Problem: at which pressure does the Debye temperature of CsCl (CsCl type) reach 190.50 K, to within 4.00 K? This is answered by calculations with PET-OMAD-S in UPET. The runs are restricted to 0, 1.5, 3, 4.5 and 6 GPa, and no other settings are available.

Starting at 0 GPa, the calculation gives 163.00 K. Since the first run was already at an end of the range and came out too low, all remaining settings lie on one side. 1.5 GPa is next and gives 188.07 K. The result agrees with the target of 190.50 K within the tolerance, so no further runs are needed.